Goal: the biaxial strain in the (0001) plane where Co5Ir5Ru2 (P3m1)'s volume per atom comes to 12.938 Å³, within 0.020 Å³. Calculations are done with PET-OMat-S in UPET. The available settings are -2.25, -1.5, -0.75 and 0 %, and no others.

First run: 0 %. Result: 13.077 Å³.
The result is too high. Recall that stretching a crystal usually gives it more volume. We therefore try −0.75 % and get 12.942 Å³.
This meets the target 12.938 Å³. No further runs are needed.